There are 9 crystals of space group P2/m that contain molybdenum to choose from, and the target is a density of states near the Fermi level of 0.692 states/eV per atom, within 0.020 states/eV per atom. Each candidate gets its own LAK calculation in VASP. Structural relaxation was done beforehand, with r2SCAN. Already on hand for all candidates is the mean atomic mass, given below.

| candidate | mean atomic mass (u) |
|---|---|
| Ti2NbMoC4 | 42 |
| TiTaMo4 | 102 |
| AgMo3 | 99 |
| TiMo7 | 90 |
| ZrTi2MoC4 | 41 |
| HfTi2MoC4 | 52 |
| ZrWMo2N4 | 65 |
| WMoN | 98 |
| TiNbMo4 | 87 |

Among crystals of space group P2/m that contain molybdenum, a higher mean atomic mass has mostly gone together with a higher density of states near the Fermi level in earlier results, and that pattern guides the search.

The search starts with ZrWMo2N4, which gives 0.454 states/eV per atom.

Since the value is below the target, AgMo3 follows, its mean atomic mass of 99 u being higher. It returns 0.682 states/eV per atom.

This is the crystal the search was looking for, found after two runs.